The question is which of 9 crystals of space group I-4m2 reaches a minimum optical phonon frequency of 57 cm⁻¹, to within 2 cm⁻¹. Each candidate is calculated in turn using Stillinger-Weber in LAMMPS.

Below, the table lists the mean atomic mass of each candidate, which is already known.

```
candidate	mean atomic mass (u)
ZnCd2Te2Se	104.06
Zn2HgTe2Se	110.92
Zn2HgSe2S	86.89
Cd3Hg2SeS4	94.56
Cd2HgTe3	134.70
Zn3SeS2	56.54
Cd3SeS2	80.05
Hg3TeS2	132.25
ZnHg2S3	93.79
```

For crystals of space group I-4m2, earlier results show that a higher mean atomic mass mostly goes with a lower minimum optical phonon frequency, and the choice of candidates followed this trend.

1. The first calculation, for Zn2HgSe2S, gives 74 cm⁻¹.
2. The result is above the target, so we choose a crystal with a higher mean atomic mass, namely Zn2HgTe2Se (110.92 u). It gives 59 cm⁻¹.

This is within the tolerance, and the search ended after two runs with this crystal.